**Which of the films that contain carbon reaches the wanted surface energy**

This section follows a search through 10 films that contain carbon for a surface energy of 2.360 J/m², with a tolerance of 0.100 J/m², where each candidate was calculated in turn with r2SCAN in VASP 6.6.1.

Known from earlier work, the mean nearest-neighbour distance of each candidate appears in the table below.

| candidate | crystal structure | film | mean nearest-neighbour distance (Å) |
|---|---|---|---|
| V2SiC(11-20) | R-3m | 8.6 Å | 2.118 |
| ScBC(11-20) | P6_3/mmc | 7.3 Å | 1.903 |
| CdSiTeC(11-20) | R3m | 3.9 Å | 2.034 |
| TaNbC2(11-20) | R-3m | 4.7 Å | 2.167 |
| TaC(001) | rock salt | 6.7 Å | 2.161 |
| TaNbC(11-20) | P3m1 | 7.8 Å | 2.119 |
| CaCN2(11-20) | R-3m | 3.7 Å | 1.494 |
| Mo6C5(110) | C2/m | 8.8 Å | 2.003 |
| TiVCN(110) | P4/mmm | 6.2 Å | 2.031 |
| Ti2NbCN2(010) | Imm2 | 8.6 Å | 2.056 |

Earlier results for films that contain carbon show that those with a larger mean nearest-neighbour distance mostly have a higher surface energy, and this guided the choice of candidates.

The first candidate is Ti2NbCN2(010), whose surface energy comes out as 1.603 J/m².

Being too low, the result leads to TaNbC2(11-20), a candidate with a larger mean nearest-neighbour distance of 2.167 Å. Its calculation gives 3.463 J/m².

Drawing a straight line through the last two points gives a mean nearest-neighbour distance of roughly 2.101 Å for the target, and the nearest remaining candidate, V2SiC(11-20) (2.118 Å), yields 2.311 J/m².

This is the crystal that was sought, and the search ends here.